# A screen of films with (11-20) faces by minimum direct gap

Among 8 films with (11-20) faces, we seek one whose minimum direct gap is 0.6 eV within 0.1 eV, calculating candidates one by one with PBE in CP2K 2026.2.

Earlier calculations provide the mean nearest-neighbour distance of all candidates, as summarized below.

| candidate | crystal structure | film | mean nearest-neighbour distance (Å) |
|---|---|---|---|
| K3Ca3Se2C3O7F3(11-20) | – | 8 Å, Se at the surface | 1.824 |
| Pb2PF(11-20) | R-3m | 8.3 Å | 2.532 |
| KLuF4(11-20) | R-3m | 5.9 Å | 2.218 |
| CaSiGe(11-20) | R3m | 3.9 Å | 2.561 |
| GaIn2As2P(11-20) | P3m1 | 4.2 Å | 2.487 |
| BN(11-20) | wurtzite | 6.4 Å | 1.498 |
| YCuO2(11-20) | R-3m | 3.5 Å | 1.898 |
| GaInAsP(11-20) | P3m1 | 6.1 Å | 2.467 |

Within films with (11-20) faces, those with a larger mean nearest-neighbour distance have mostly shown a smaller minimum direct gap in earlier results, and the selection follows this rule.

1. Calculation starts with GaIn2As2P(11-20), whose minimum direct gap comes out at 1.8 eV.
2. Since the result exceeds the target, the next choice is CaSiGe(11-20), whose mean nearest-neighbour distance of 2.561 Å is larger. It yields 0.6 eV.

This crystal meets the target of 0.6 eV, so the search ends after two runs.